Question: at which share of Ti replaced by V does the distance to the site's neighbours of Ti2N (rutile) reach 2.07 Å, within 0.01 Å? Answered with r2SCAN calculations in the unnamed code. Only the settings 0, 6.25, 12.5 and 25 % are open for runs.

Starting at 12.5 %, the result is 2.02 Å. This is too low, but one point gives no direction. Trying 25 %, which gives 2.00 Å. Wrong direction. Next run on the other side, at 6.25 %: 2.03 Å. Right direction, not far enough. Next at 0 %: 2.07 Å. This is within the tolerance, so the search ends.